Here the question is at what biaxial strain in the (0001) plane the minimum direct gap of Ga2InP3 (P3m1) comes to 1.746 eV within 0.005 eV, and it is answered by G0W0@PBE calculations run in VASP. Prior to computing the properties, each structure was relaxed with r2SCAN. Only the settings -2.25, -1.5, -0.75 and 0 % were accessible in the calculations.

A value of 1.657 eV is obtained in the first run, at 0 %.

Here the opening run sat at a limit of the range and came out too low. The search therefore turns to the remaining side, where -1.5 % gives 1.748 eV.

The result meets the target of 1.746 eV within the tolerance, which ends the search.